## Exercise: finding a wanted bulk modulus among crystals of the CsCl type that contain rhodium

We are given 13 crystals of the CsCl type that contain rhodium. We look for one whose bulk modulus equals 206 GPa to within 4 GPa. Each candidate is calculated separately with PBEsol in VASP 6.6.1.

Earlier calculations give the volume per atom of each candidate. The table below lists these values.

```json
[
  {"candidate": "AlRh", "volume per atom (Å³)": 13.13},
  {"candidate": "YRh", "volume per atom (Å³)": 19.33},
  {"candidate": "ZrRh", "volume per atom (Å³)": 17.22},
  {"candidate": "GaRh", "volume per atom (Å³)": 13.44},
  {"candidate": "RhPb", "volume per atom (Å³)": 18.33},
  {"candidate": "BeRh", "volume per atom (Å³)": 10.44},
  {"candidate": "InRh", "volume per atom (Å³)": 16.24},
  {"candidate": "ZnRh", "volume per atom (Å³)": 13.17},
  {"candidate": "FeRh", "volume per atom (Å³)": 13.02},
  {"candidate": "MgRh", "volume per atom (Å³)": 14.65},
  {"candidate": "ScRh", "volume per atom (Å³)": 16.19},
  {"candidate": "CuRh", "volume per atom (Å³)": 12.59},
  {"candidate": "MnRh", "volume per atom (Å³)": 13.33}
]
```

We can use a trend found in earlier results for crystals of the CsCl type that contain rhodium. In these crystals, the bulk modulus is mostly lower where the volume per atom is larger. That guides our choice.

First we take FeRh. Its bulk modulus is 228 GPa. The last result lies above the target. We pick MgRh, since its volume per atom of 14.65 Å³ is larger. Its result is 129 GPa. From the last two points, a straight line predicts a volume per atom of roughly 13.38 Å³. The nearest remaining crystal is MnRh, with 13.33 Å³. It yields 207 GPa. This lies within the tolerance. The search therefore stops at this crystal.